### The strain along [100] under uniaxial stress at which Cu2ZnSnS4 (I-42m) reaches the wanted volume per atom

To find the strain along [100] under uniaxial stress at which Cu2ZnSnS4 (I-42m) has a volume per atom of 19.43 Å³ (within 0.01 Å³), I did a series of PBEsol runs with VASP. Bear in mind that the only settings available for runs are 0, +0.75, +1.5 and +2.25 %.

A first calculation at +1.5 % came out at 19.50 Å³. So far the value had come out too high. As stretching a crystal usually gives it more volume, the sensible next step was +0.75 %, and that run gave 19.46 Å³. A straight line through the last two runs reaches the target at about +0.19 %. The nearest available setting is 0 %, which gave 19.43 Å³. That falls within the tolerance, so no further runs were needed.